## Finding a wanted formation energy among crystals of four elements

We search 11 crystals of four elements for one with a formation energy of -2.2115 eV/atom, within 0.0900 eV/atom. Each candidate is calculated in turn with MACE-MPA-0 in MACE 0.3.16. The mean nearest-neighbour distance of each candidate is known from previous calculations and is given in the table.

```
candidate    structure  mean nearest-neighbour distance (Å)
YAl2InN4          Pmmm                               2.2306
GaInAgPt         F-43m                               2.8759
NaLiTa2Se6          R3                               2.5325
Hf3Ru3BiAs2         P3                               2.6331
Ta2VMoC4          C2/m                               2.1591
Ta3Nb2VN3           Cm                               2.1136
NbRuPb2O6       P4/mbm                               2.1172
CaCu2SnSe4       I-42m                               2.5339
TiNbPb2O6         Pmm2                               2.0407
Ba2TaInO6        Fm-3m                               2.2185
Hf4Zn3SnO12       Im-3                               2.1141
```

For crystals of four elements, earlier results suggest that the mean nearest-neighbour distance and the formation energy tend to rise together. That helps in choosing which candidate to try.

First we calculate CaCu2SnSe4 and obtain -0.6461 eV/atom.

Too high, so we pick a smaller mean nearest-neighbour distance. For Ta3Nb2VN3, with 2.1136 Å, we get -0.8748 eV/atom.

Since the value is too high, we move to TiNbPb2O6, which has a smaller mean nearest-neighbour distance (2.0407 Å). The result is -2.2728 eV/atom.

So this is the crystal that matches the target of -2.2115 eV/atom, and the search ends.